Among 10 crystals of space group I4/mmm, the aim is a Fermi velocity of 9.84 ×10⁵ m/s within 0.40 ×10⁵ m/s. Candidates are calculated one after another with LAK in VASP 6.6.1. The crystal structures were relaxed with PBE before these calculations.

The mean atomic mass, already known, is listed for each candidate below.

\begin{tabular}{lr}
\hline
candidate & mean atomic mass (u) \\
\hline
WGe2 & 109.70 \\
Al2In & 56.26 \\
FeNi2 & 57.74 \\
WN & 98.92 \\
Al2Ga & 41.23 \\
Pd2Pt & 135.97 \\
Si2Sn & 58.29 \\
In2Cu & 97.73 \\
CuSn2 & 100.32 \\
WAs2 & 111.23 \\
\hline
\end{tabular}

Since earlier results for crystals of space group I4/mmm show a lower Fermi velocity mostly where the mean atomic mass is higher, the candidates are chosen with this in mind.

1. The search begins with WGe2, which gives 4.82 ×10⁵ m/s.
2. With the value below the target, Si2Sn is tried next for its lower mean atomic mass of 58.29 u. The result is 12.75 ×10⁵ m/s.
3. Too high. Moving to a higher mean atomic mass, the next choice is In2Cu (97.73 u), which yields 13.29 ×10⁵ m/s.
4. The result for In2Cu moved away from the target, against the rule of thumb, so the mean atomic mass is not all that counts. The search continues. For CuSn2, chosen for its higher mean atomic mass of 100.32 u after a result that was too high, the calculation gives 10.08 ×10⁵ m/s.

That is close enough to 9.84 ×10⁵ m/s, so the search stops after four runs.